At which biaxial strain in the (010) plane does the band gap of AlGaO3 (C2/m) come to 2.675 eV, within 0.020 eV? We find out with PBE in the unnamed code. The runs exist for 0, +1.2, +2.4 and +3.6 %, and for no other settings.

The first run, at 0 %, gives 3.148 eV.

The first run used a setting at one end of the range and gave a value that is too high. Only settings on one side remain. The next run therefore uses +2.4 %, which gives 2.828 eV.

The last two runs give a linear estimate of about +3.5 %. We choose +3.6 %, the closest setting, and find 2.664 eV.

This meets the target of 2.675 eV. The search ends.